The task is to find which of 11 gallium-doped crystals has a substitution energy of 0.9 eV, give or take 0.2 eV. Each candidate is calculated in turn with PBEsol, using VASP 6.6.1.

The starting point is the change in volume per atom of each candidate, which earlier calculations have already supplied:

| candidate | crystal structure | defect | change in volume (%) |
|---|---|---|---|
| FeNi3 | I4/mmm | Ga-doped, cell of 32 atoms | 0.398 |
| AlMo3 | Pm-3n | Ga-doped, cell of 32 atoms | -0.060 |
| Si3GeO8 | Cmmm | Ga-doped, cell of 24 atoms | 3.430 |
| NbAl2Ni | I-4m2 | Ga-doped, cell of 36 atoms | -0.099 |
| Na2CdSiO4 | C222_1 | Ga-doped, cell of 32 atoms | 1.430 |
| AlRe3 | Cmcm | Ga-doped, cell of 24 atoms | 0.081 |
| CdTe | zinc blende | Ga-doped, cell of 32 atoms | 0.036 |
| GeNi2O4 | spinel | Ga-doped, cell of 28 atoms | -0.258 |
| Al4CuPt | R-3m | Ga-doped, cell of 24 atoms | -0.049 |
| Mg3Zn5O8 | P3m1 | Ga-doped, cell of 48 atoms | 0.543 |
| Zn5Te4S | R3m | Ga-doped, cell of 40 atoms | 0.785 |

Previous results for gallium-doped crystals point to a pattern. Those with a larger change in volume per atom tend to have a higher substitution energy, and this pattern steers the search.

1. Starting with Ga-doped AlMo3, we find a substitution energy of 0.2 eV.
2. The result is below the target. Turning to a crystal with a larger change in volume per atom, we pick Ga-doped FeNi3 (0.398 %) and get -0.8 eV.
3. Against expectation, the result for Ga-doped FeNi3 is further from the target than before. The change in volume per atom is only part of the story, and the search proceeds. To bring the value up toward the target, we take Ga-doped Zn5Te4S, with a larger change in volume per atom of 0.785 %. Its result is 0.7 eV.

With this, the target of 0.9 eV is met within the tolerance, and the search among the crystals is over.